The question is which biaxial strain in the (10-10) plane gives Cu (hcp) a density of 9.08 g/cm³, within 0.01 g/cm³. Runs at several settings with PBEsol in VASP answer it. For reference, the available settings are 0, +0.75, +1.5 and +2.25 %, and no others.

At 0 %, the first calculation yields 9.29 g/cm³. So far the result is too high, and stretching a crystal usually lowers its density. The search therefore continues with +0.75 %, and the value becomes 9.22 g/cm³. A straight line through the last two runs reaches the target at about +2.25 %. The nearest available setting is +2.25 %, which gives 9.08 g/cm³. The result meets the target within the tolerance, which ends the search after three runs.